**Finding the pressure for a target volume per atom in ZrGeO4 (Cmmm)**

At which pressure does the volume per atom of ZrGeO4 (Cmmm) come to 10.89 Å³, within 0.01 Å³? This is answered with calculations in LAMMPS 22 Jul 2025, using rigid-ion Morse. Calculations are available only at 0, 1.5, 3, 4.5 and 6 GPa.

The first setting tried is 0 GPa. The calculation gives 11.06 Å³. At this point the value is too high. The relevant fact is that pressure lowers the volume per atom. This points to 3 GPa as the next setting. The run gives 10.94 Å³. The last two runs define a straight line. That line meets the target at about 4.2 GPa. The next run is at the nearest available setting, 4.5 GPa, and gives 10.89 Å³. The result lies within the tolerance. The search took three runs in total.